Our aim is to tune the biaxial strain in the (0001) plane until the volume per atom of W3Mo5N8 (P-3m1) equals 9.78 Å³ within 0.02 Å³, with every step computed using PET-OMAD-S in UPET. The calculations, however, can only be carried out at -3, -2, -1 and 0 %, and at no other settings.

At 0 %, the initial run gives a value of 9.90 Å³. The result up to this point is too high. It is known that stretching a crystal usually gives it more volume, so the setting has to be shifted accordingly, and with -2 % the calculation gives 9.65 Å³. Drawing a straight line through the two latest results, we expect the target near -1.0 %. We therefore run at -1 %, the closest setting available, and obtain 9.78 Å³. With this result inside the tolerance, the search stops, having taken three runs in total.